Among 11 crystals that contain palladium, we look for one with a maximum zone-centre phonon frequency without LO shift of 379.6 cm⁻¹ within 7.0 cm⁻¹. SevenNet-l3i5 calculations in SevenNet 0.13.0 handle one candidate after the other. Earlier calculations supply these values of the mean nearest-neighbour distance for the candidates:

```
candidate     structure  mean nearest-neighbour distance (Å)
Cu5PdSn2           Pmm2                               2.6599
Ta6AuPd            Pm-3                               2.6840
Pd2Pt2GeSn         Pmmm                               2.5859
NiPd2Si6           Immm                               2.3781
Co3PdSi4             R3                               2.3420
PdIrSi2          P2_1/m                               2.4292
PdPt3Si2Ge2          Pm                               2.4968
CoPdGe            P-62m                               2.4324
CaPd2AsP           P4mm                               2.5305
Pd3Ru        Cu3Au type                               2.7681
AuPdSn4          P4/mmm                               2.8573
```

The search draws on a trend from earlier results: crystals that contain palladium with a larger mean nearest-neighbour distance mostly have a lower maximum zone-centre phonon frequency without LO shift. The first candidate is Pd3Ru, with a maximum zone-centre phonon frequency without LO shift of 196.0 cm⁻¹. The result falls short of the target. We pick CoPdGe, with a smaller mean nearest-neighbour distance of 2.4324 Å, and obtain 266.4 cm⁻¹. Since the value is too low, we move to a smaller mean nearest-neighbour distance and calculate Co3PdSi4 (2.3420 Å), which yields 382.8 cm⁻¹. The result falls within the tolerance of the target, so this crystal is the one sought, found after three runs.